The aim is to find, among 10 crystals that contain niobium, one with a density of states near the Fermi level of 0.62 states/eV per atom to within 0.03 states/eV per atom. Each candidate is calculated in turn with PBEsol+SOC in VASP. Structures used here come from earlier relaxations with r2SCAN.

For every candidate, the mean atomic mass is known beforehand and given below.

| candidate | structure | mean atomic mass (u) |
|---|---|---|
| NbGe2 | P6_222 | 79 |
| NbCo4Mo | C2/m | 71 |
| TiNbC2 | P4/mmm | 41 |
| Ti3NbN4 | Pmmm | 37 |
| NbPtRu2 | P4/mmm | 123 |
| TaNbRu3W | P4mm | 127 |
| NbAl6Mo | P4/mmm | 44 |
| NbCu2Pt | P4/mmm | 104 |
| NbMo | Cmmm | 94 |
| HfNbC2 | P4/mmm | 74 |

Earlier results for crystals that contain niobium show that those with a higher mean atomic mass mostly have a higher density of states near the Fermi level. This guides the choice of candidates. First, TiNbC2: the result is 0.33 states/eV per atom. Since the value is below the target, we turn to HfNbC2, with a higher mean atomic mass of 74 u. It returns 0.31 states/eV per atom. Contrary to the rule of thumb, the result for HfNbC2 is further from the target. So the mean atomic mass does not fully determine the outcome. The search goes on. To raise the value, the next candidate has a higher mean atomic mass. This is NbMo at 94 u, giving 0.63 states/eV per atom. This crystal falls within the tolerance and is therefore the match. The search took three runs.